Among 15 crystals that contain cobalt, which one has a mean nearest-neighbour distance of 2.558 Å to within 0.010 Å? We calculate the mean nearest-neighbour distance with PET-OMat-S in UPET, taking one candidate at a time. Before the search begins, the mean atomic mass is known for all candidates. The values are listed below.

```json
[
  {"candidate": "Co2Sn3Pb", "structure": "Fmm2", "mean atomic mass (u)": 113.5},
  {"candidate": "Co2RuSi", "structure": "Heusler", "mean atomic mass (u)": 61.8},
  {"candidate": "Ti4CoNiCu2", "structure": "P2_1/m", "mean atomic mass (u)": 54.5},
  {"candidate": "LaAl2Co", "structure": "Cmmm", "mean atomic mass (u)": 63.0},
  {"candidate": "Co3PtSi8", "structure": "C2/m", "mean atomic mass (u)": 49.7},
  {"candidate": "Co3Cu3Sn2", "structure": "Amm2", "mean atomic mass (u)": 75.6},
  {"candidate": "CoAuSi4", "structure": "R-3m", "mean atomic mass (u)": 61.4},
  {"candidate": "Ta4Co7Ni", "structure": "C2/m", "mean atomic mass (u)": 99.6},
  {"candidate": "V2MnCoSb2", "structure": "R3m", "mean atomic mass (u)": 76.5},
  {"candidate": "Ca2ZnCoSi4O12", "structure": "C2", "mean atomic mass (u)": 25.4},
  {"candidate": "CoNi2PtGe4", "structure": "Pm", "mean atomic mass (u)": 82.7},
  {"candidate": "Co3Pd", "structure": "Fm-3m", "mean atomic mass (u)": 70.8},
  {"candidate": "V3MnFe4Co4Si4", "structure": "P-43m", "mean atomic mass (u)": 48.7},
  {"candidate": "CoTe", "structure": "NiAs type", "mean atomic mass (u)": 93.3},
  {"candidate": "Fe4Co", "structure": "I4/mmm", "mean atomic mass (u)": 56.5}
]
```

Earlier results for crystals that contain cobalt show that those with a higher mean atomic mass mostly have a larger mean nearest-neighbour distance. We use this to guide the choice among the candidates. For CoAuSi4, the first candidate, the calculation yields 2.360 Å. We are below the target, so a crystal with a higher mean atomic mass comes next. For CoNi2PtGe4, with 82.7 u, the value is 2.384 Å. Since the value is too low, we choose CoTe, which has a higher mean atomic mass of 93.3 u. The calculation yields 2.613 Å. Here the search stops with no hit. The rule behind the search, applied to the results gathered so far, calls for a mean atomic mass between 82.7 u and 93.3 u. No candidate left untried lies between these bounds. The best result obtained is still that of CoTe, which gave 2.613 Å.